# A hunt through films that contain zinc for a given electron affinity

Can one of 10 films that contain zinc reach an electron affinity of 3.223 eV? A match within 0.040 eV counts. We test candidates one after another with PBEsol+D3(BJ), run in SIESTA. The crystal structures were relaxed beforehand with a different method, PBE. Earlier calculations supply one number per candidate: its band gap. The table gives these numbers.

```
candidate,crystal structure,film,band gap (eV)
MgZn2CdO4(11-20),P3m1,5.0 Å,1.6
ZnS(11-20),R3m,7.7 Å,2.9
Zn3HgS4(010),Cm,5.9 Å,2.4
Zn5TeSeS3(100),Imm2,8.0 Å,1.6
Mg2ZnO3(010),Immm,8.5 Å,2.6
MgZn3Se2S2(11-20),P3m1,8.0 Å,2.5
Zn3GeO4(11-20),R3m,5.1 Å,1.5
ZnSiN2(11-20),R3m,6.2 Å,1.5
Zn3Se2S(11-20),P3m1,8.0 Å,2.2
MgZn3O4(11-20),P3m1,6.6 Å,1.9
```

Earlier results for films that contain zinc show a pattern. Those with a larger band gap mostly have a smaller electron affinity. This guides the choice of the next candidate. For MgZn3Se2S2(11-20), the first candidate, the electron affinity is 3.538 eV. Too high. ZnS(11-20) has a larger band gap, namely 2.9 eV, so it comes next. It gives 3.233 eV. So the search has found its crystal. It took two runs.